### Finding a crystal with a target longitudinal speed of sound among crystals with the rock-salt structure

Which of 14 crystals with the rock-salt structure has a longitudinal speed of sound of 8.9 km/s, within 0.2 km/s? We answer this by calculating the longitudinal speed of sound with WC in SIESTA, one candidate after the other. The table below lists the volume per atom of every candidate, as known from earlier calculations.

```
candidate  volume per atom (Å³)
RbH                       26.15
ZrC                       12.82
PbTe                      33.84
KH                        22.19
LaS                       24.83
SnO                       16.18
ZrAs                      19.91
CdS                       19.64
ScS                       17.10
ScN                       11.20
CsH                       30.71
NbC                       11.12
HfN                       11.45
HfC                       12.27
```

Earlier results for crystals with the rock-salt structure show that those with a larger volume per atom mostly have a lower longitudinal speed of sound. This guides which candidate to try next.

Our first calculation, for RbH, gives a longitudinal speed of sound of 2.8 km/s. That is too low, so the next candidate has a smaller volume per atom: NbC, with 11.12 Å³. It gives 8.8 km/s. This is the crystal the search was looking for.